The question here is at which biaxial strain in the (100) plane the volume per atom of CaYPS (P4/mmm) reaches 22.267 Å³, to within 0.040 Å³. We answer it with MACE-MPA-0 calculations in MACE. The calculations can only be run at the following settings: -2.4, -1.6, -0.8 and 0 %.

A first run at 0 % returns 23.055 Å³. The result so far is too high. Since stretching a crystal usually gives it more volume, the next setting should lie on the side that corrects this, so we ran -1.6 %, which gave 22.542 Å³. Drawing a straight line through the last two results, we expect the target near -2.46 %. We take the closest setting we can, -2.4 %, and get 22.290 Å³. This result meets the target within the tolerance, so we stopped the search at this point.